At which biaxial strain in the (001) plane does the mean nearest-neighbour distance of B4PN3 (Cm) reach 1.640 Å, within 0.001 Å? Calculations with PBEsol in Quantum ESPRESSO answer this. Values are available at -1.5, -0.75, 0, +0.75 and +1.5 %. Other settings have no entries.

At 0 %, the first run gives 1.626 Å. The value so far is too low. Since stretching a crystal usually moves its atoms apart, the next run uses +1.5 %. It gives 1.640 Å. That is within the tolerance. In total the search took two runs.